Selection of a crystal by Young's modulus from crystals of space group C2

Which of 14 crystals of space group C2 has a Young's modulus of 135.0 GPa, within 5.0 GPa? We calculated the Young's modulus with SevenNet-0 in SevenNet, one candidate at a time.

For each candidate, the volume per atom is already available from earlier calculations and is given in the table below.

```
candidate	volume per atom (Å³)
TiNbSi2Ge2	15.5
YScTaNbO8	12.0
In6BiSbAs2P2	31.1
Li2Ga2Se3S	23.3
Al2BBiO6	12.2
Si5SnC6	11.4
In2Ag2SeS3	26.2
Na3Li2ReO6	11.2
Ti2GeO6	18.4
Zn5Te2S3	23.7
FePdSnPb3	23.0
Si3SnO8	16.5
Si3GeC2	13.3
In4N3F3	14.5
```

Earlier results for crystals of space group C2 show that those with a larger volume per atom mostly have a lower Young's modulus. This trend was used to guide the choice among the candidates.

The first candidate, YScTaNbO8, gives a Young's modulus of 149.4 GPa.

As the result exceeds the target, we turned to a crystal with a larger volume per atom, namely Si3GeC2 (13.3 Å³), which yields 134.7 GPa.

The result lies within the tolerance, and this crystal is therefore the one sought.